**Finding the share of Hf replaced by Zr that gives Hf4CN3 (Cmmm) the right density**

This search looks for the share of Hf replaced by Zr that brings the density of Hf4CN3 (Cmmm) to 11.8 g/cm³, to within 0.3 g/cm³, using PBE in the unnamed plane-wave code. Because runs can only be performed at 0, 25, 50, 75 and 100 %, the question comes down to choosing among these settings.

Starting at 50 %, the calculation returns 10.1 g/cm³. Since the value is too low and the direction is not yet known, a second run is made at 75 %. It yields 8.6 g/cm³.

A straight line through the last two runs reaches the target at about 22 %. The nearest available setting is 25 %, which gives 11.7 g/cm³. With that, the target of 11.8 g/cm³ is met within the tolerance, and three runs turned out to be enough.

The following table brings all of the runs together, keeping the order in which they were done.

```
share replaced (%)  density (g/cm³)
50                             10.1
75                              8.6
25                             11.7
```